The band gap of SiGePb2C4 (P3m1) as a function of pressure

At which pressure does the band gap of SiGePb2C4 (P3m1) reach 1.204 eV, within 0.008 eV? We answer this with HSE06@PBE calculations in GPAW 26.7.0. The crystal structures were relaxed with PBE before these calculations. Only the settings 0, 5, 10 and 15 GPa are available for runs.

A first run at 15 GPa returns 1.232 eV.

The first result, taken at an end of the range, was too high. This leaves only one direction open. Running with 5 GPa gives 1.203 eV.

The result lies within the tolerance, and the target of 1.204 eV is met after two runs.